The question is which shear strain between [001] and [110] brings the mean nearest-neighbour distance of SiC (zinc blende) to 1.8664 Å, within 0.0010 Å. Calculations with r2SCAN in the unnamed plane-wave code answer it. The set of possible settings is limited to 0, +1.2, +2.4 and +3.6 %.

At 0 %, the first result is 1.8863 Å.

The first setting lay at the edge of the range. The resulting value was too high. The search could only continue in one direction. It continued with +1.2 %. The value there is 1.8796 Å.

The linear estimate from the last two runs is about +3.6 %. The closest setting on offer is +3.6 %. The result is 1.8664 Å.

This matches the target within the tolerance. The search ends here.